**The share of Ta replaced by Nb at which K3Ta3B2O12 (P-62m) reaches the wanted formation energy**

The aim was a formation energy of -2.688 eV/atom for K3Ta3B2O12 (P-62m), within 0.009 eV/atom, by adjusting the share of Ta replaced by Nb. All runs were MACE-MPA-0 calculations in MACE. We can run at 0, 33.3, 66.7 and 100 %, but not at anything in between or beyond those.

The first run, at 0 %, gave -2.805 eV/atom. The first run used a setting at one end of the range, and its result was too low. That leaves only the settings on one side, so I tried 66.7 % next, which gave -2.686 eV/atom. That falls within the tolerance, so no further runs were needed. Interpolating between the runs, exactly -2.688 eV/atom would be reached at about 65.6 %.